PBEsol calculations in GPAW are run one candidate at a time to find which of 13 crystals that contain palladium has an effective electron mass of 1.520 mₑ, within 0.060 mₑ.

Each candidate's band gap, known from earlier calculations, is given in the following table.

```
candidate       structure  band gap (eV)
HfPdGe       half-Heusler           0.59
Ti4PdPt3Si4         P-43m           0.88
Na2PdC2             P-3m1           0.73
CaPdF4             I4/mcm           0.98
Nb2Pd3Se8            Pbam           0.44
Cs4PdPtC4           P-3m1           1.39
Na2PdF6             Fm-3m           2.03
Rb2Pd3Te4            Fddd           0.41
NaPdPSe4           I4/mcm           0.72
CsKPdF6             F-43m           2.28
Na2PdBr3Cl           Amm2           0.73
K2PdF6              Fm-3m           2.16
PdPt3Se4S4            P-1           0.59
```

For crystals that contain palladium, earlier results indicate that the effective electron mass is mostly larger where the band gap is larger, which informs the choice of candidate.

For the first candidate, PdPt3Se4S4, the result is 0.499 mₑ. Since the result is too low, Cs4PdPtC4 is chosen for its larger band gap (1.39 eV). It gives 0.390 mₑ. The result for Cs4PdPtC4 moved away from the target, against the rule of thumb, so band gap is not all that counts. The search goes on. CsKPdF6 follows, as its band gap of 2.28 eV is larger and the last result was too low. The result is 2.665 mₑ. A straight line through the last two results puts the target at a band gap of about 1.83 eV. Of those left, Na2PdF6 comes nearest (2.03 eV), and it gives 1.504 mₑ. That value lies within the tolerance, and the search among crystals ends here after four runs.